Among 10 crystals that contain calcium, an effective hole mass of 1.2 mₑ (tolerance 0.1 mₑ) is sought. Each candidate is calculated in turn with mBJ using VASP. Before these calculations, all structures were relaxed with r2SCAN. Earlier calculations give the minimum direct gap of each candidate:

| candidate | minimum direct gap (eV) |
|---|---|
| CaAlBiO (P6_3mc) | 1.920 |
| SrCa2Se3 (P-3m1) | 3.669 |
| BaCaSn2O6 (Amm2) | 3.257 |
| Ca3SiO (Imma) | 0.470 |
| CaHf2SnO6 (Amm2) | 3.996 |
| CaHgSO (P6_3mc) | 2.062 |
| CaTi2PbO6 (P4/mmm) | 2.322 |
| CaZrIn2O6 (R32) | 4.286 |
| CaMgNCl (I-4m2) | 2.702 |
| Ca2NbBiO6 (I4/m) | 2.568 |

In earlier results for crystals that contain calcium, the effective hole mass is mostly larger when the minimum direct gap is larger. This is used to choose the next candidate.

For SrCa2Se3, the first candidate, the effective hole mass comes out as 0.5 mₑ. The result falls short of the target. Next is a crystal with a larger minimum direct gap, CaZrIn2O6 (4.286 eV), which gives 1.7 mₑ. A straight line through the last two results puts the target at a minimum direct gap of about 4.029 eV. Of the remaining candidates, CaHf2SnO6 comes nearest, with 3.996 eV. It gives 0.9 mₑ. The search stops here with no match. For the minimum direct gap, the results so far and the search rule give a range of 3.996 eV to 4.286 eV, which contains no untried candidate. In total, three runs were made, and the closest was CaHf2SnO6 with 0.9 mₑ.